For Ge3Sn (P3m1), we look for the share of Ge replaced by Si at which the lattice parameter a equals 4.13 Å within 0.01 Å. Each run uses PBEsol in VASP 6.6.1. The calculations cover only the settings 0, 11.1, 55.6, 88.9 and 100 %.

At 100 %, the starting point, the calculation yields 4.01 Å. An extreme setting starts the search, and its result falls short of the target. This leaves candidates on one side only. Among them, 55.6 % comes next and gives 4.07 Å. From a linear estimate through the last two points, the target lies at about 11 %. At 11.1 %, the closest available setting, the calculation gives 4.13 Å. This lies within the tolerance, and the search ends after three runs.